# Tuning the mean nearest-neighbour distance of Si5GeN8 (I-4) by biaxial strain in the (001) plane

Target: a mean nearest-neighbour distance of 1.7499 Å ± 0.0008 Å for Si5GeN8 (I-4). Parameter varied: biaxial strain in the (001) plane. Method: PBEsol, Quantum ESPRESSO. Only the settings 0, +1, +2 and +3 % are available for the calculations.

At +1 % the first result is 1.7556 Å. At this stage the result is too high, and stretching a crystal usually moves its atoms apart. Setting 0 % is therefore run next. It gives 1.7502 Å. With this result inside the tolerance, the search is concluded.